We search 15 point defects in crystals that contain tin for a substitution energy of 0.66 eV, allowing 0.10 eV. The substitution energy of each candidate is computed separately with PBE in VASP. Earlier calculations already provide the distance to the site's neighbours for every candidate, listed here.

| candidate | crystal structure | defect | mean distance to neighbours (Å) |
|---|---|---|---|
| SiGeSnN4 | Imma | Ga-doped, cell of 28 atoms | 2.0773 |
| Si2SnC3 | Imm2 | B-doped, cell of 30 atoms | 1.9452 |
| Mg2SnPCl3 | P4/mmm | Sb-doped, cell of 28 atoms | 2.7491 |
| Ca2Sn | Pnma | Sr-doped, cell of 24 atoms | 3.2808 |
| Ge2SnTe2Se | P3m1 | Br-doped, cell of 24 atoms | 3.1503 |
| GeSnO4 | P2/c | Bi-doped, cell of 24 atoms | 2.1845 |
| Si7Sn | P-43m | Bi-doped, cell of 32 atoms | 2.7344 |
| Ni3SnPbS2 | R-3m | Ga-doped, cell of 28 atoms | 2.6115 |
| Si4SnC5 | R3m | As-doped, cell of 30 atoms | 2.2837 |
| Ta3Sn | Pm-3n | Ti-doped, cell of 32 atoms | 3.0938 |
| Mg4Si3SnN8 | C2 | Ga-doped, cell of 32 atoms | 1.9804 |
| Ni2AgSn | Heusler | Li-doped, cell of 32 atoms | 2.7053 |
| Si5Ge2SnC4 | P3m1 | As-doped, cell of 36 atoms | 2.3950 |
| SnO2 | Cmmm | Ga-doped, −2.4% biaxial strain in the (110) plane, cell of 24 atoms | 2.0092 |
| BaSnS2 | P2_1/c | La-doped, cell of 32 atoms | 2.9738 |

Candidates are chosen using a trend seen in earlier results for point defects in crystals that contain tin. Those with a larger distance to the site's neighbours mostly show a lower substitution energy. Starting with As-doped Si4SnC5, we obtain 2.52 eV. This is too high, so the next candidate has a larger distance to the site's neighbours: La-doped BaSnS2, with 2.9738 Å. It gives 0.59 eV. This is within the tolerance, so this crystal is the one sought.